We look for the pressure that brings the electronic permittivity of MgSnPbBr6 (P312) to 5.71, within 0.05, using PBEsol calculations in the unnamed code. We can compute the crystal only at 0, 2, 4, 6 and 8 GPa.

At 0 GPa, the calculation returns 5.26. No setting lies past the first one, and that first run gives a value that is too low. The search therefore turns to the remaining side and tries 4 GPa, which produces 5.72. That is within the tolerance, so the search stops here.